At which share of In replaced by Ga does the film height of In6Te2Se3S (single layer) reach 5.548 Å, within 0.030 Å? Calculations with PBEsol in GPAW 26.7.0 answer this. No setting other than 0, 16.7, 66.7, 83.3 and 100 % can be run.

The run at 66.7 % comes first and gives 5.168 Å.

Since the value is too low and one run leaves the direction open, we test 16.7 % and get 5.436 Å.

Right direction, too short a step. Going on to 0 % gives 5.529 Å.

That is within tolerance, so no further run is needed. The search took three runs.